Screening of crystals that contain indium by minimum optical phonon frequency

The question addressed was which of 12 crystals that contain indium would have a minimum optical phonon frequency of 44 cm⁻¹ with a tolerance of 4 cm⁻¹. Calculations with PBEsol in VASP 6.6.1 were performed on one candidate at a time.

Previously calculated values of the bulk modulus for the candidates were as follows.

```
candidate      structure  bulk modulus (GPa)
In2BiTe3           P-3m1                44.5
TaInPt      half-Heusler               177.1
InPO4           I4_1/amd               150.1
In3P2N              P3m1                77.1
Sc4InN5             C2/m               205.3
AlIn2Sb2P           P3m1                50.8
In2PN               P3m1                86.2
ScInPd2          Heusler               136.6
LiInCd2Se4         I-42m                40.8
YIn4N5              I4/m               173.1
InAuPdSb            P3m1               108.3
ScInCu2O4           R-3m               141.4
```

Earlier results for crystals that contain indium showed that those with a higher bulk modulus mostly had a higher minimum optical phonon frequency, and this guided the choice of candidates. The search began with ScInPd2, which gave a minimum optical phonon frequency of 97 cm⁻¹. To lower the result, a candidate with a lower bulk modulus was selected, namely In3P2N (77.1 GPa). It gave 45 cm⁻¹. This crystal satisfied the requirement of 44 cm⁻¹, and the search closed after two runs.